The aim is to find which of 8 crystals of space group I-4 that contain tellurium has an elastic constant C33 of 33 GPa, within 1 GPa, calculating one candidate at a time with SevenNet-l3i5 in SevenNet.

Each candidate's formation energy, taken from earlier calculations, appears in the following table.

| candidate | formation energy (eV/atom) |
|---|---|
| ZnGaInTe4 | -0.40 |
| AlInCu2Te4 | -0.32 |
| ZnHg4Te4Se | -0.24 |
| AlGaCdTe4 | -0.44 |
| ScAlCdTe4 | -0.66 |
| CdHg4Te4Se | -0.23 |
| MgHg4Te4Se | -0.31 |
| Sc2CdTe4 | -0.83 |

The choice of candidates draws on earlier results for crystals of space group I-4 that contain tellurium, in which those with a higher formation energy mostly show a higher elastic constant C33.

For the first candidate, AlInCu2Te4, the elastic constant C33 comes out at 60 GPa. Since the result is too high, Sc2CdTe4 is chosen next for its lower formation energy of -0.83 eV/atom, and it gives 28 GPa. Since the result is too low, AlGaCdTe4 is chosen next for its higher formation energy of -0.44 eV/atom, and it gives 42 GPa. Joining the last two results by a straight line gives a formation energy of about -0.69 eV/atom. ScAlCdTe4, with -0.66 eV/atom, is nearest among those left and yields 31 GPa. After four runs, the search has not found the wanted crystal. The results so far, together with the rule that guided the search, place its formation energy between -0.66 eV/atom and -0.44 eV/atom, yet none of the untried candidates falls in that range. The closest result came from ScAlCdTe4, with 31 GPa.